### Searching crystals that contain hafnium for a target volume per atom

The question is which of 12 crystals that contain hafnium has a volume per atom of 17.2 Å³, within 1.0 Å³. The volume per atom is calculated with PBE in VASP, one candidate at a time.

For every candidate, the mean atomic mass is already available. The list follows.

| candidate | mean atomic mass (u) |
|---|---|
| Hf3Ti (P6_3/mmc) | 145.83 |
| HfTa4F (P6/mmm) | 153.55 |
| Hf3AlN4 (P4/mmm) | 77.31 |
| HfRe2 (P6/mmm) | 183.64 |
| CaHf3 (Cu3Au type) | 143.89 |
| HfTi2B6 (Fm-3m) | 37.68 |
| Hf3O2 (R-3m) | 113.49 |
| HfTe4 (P-43m) | 137.78 |
| HfHF3 (P4/mmm) | 47.30 |
| KHfAs (P6_3/mmc) | 97.50 |
| RbHfC4 (F-43m) | 52.00 |
| HfSiO4 (R3m) | 45.10 |

The choice of candidate relies on earlier results for crystals that contain hafnium. In those results, the volume per atom is mostly larger where the mean atomic mass is higher. Candidate one is KHfAs. Its calculated volume per atom is 35.8 Å³. This lies above the target. Next is HfSiO4, whose mean atomic mass is lower, at 45.10 u. Its result is 16.9 Å³. This crystal meets the target. No further candidates were checked.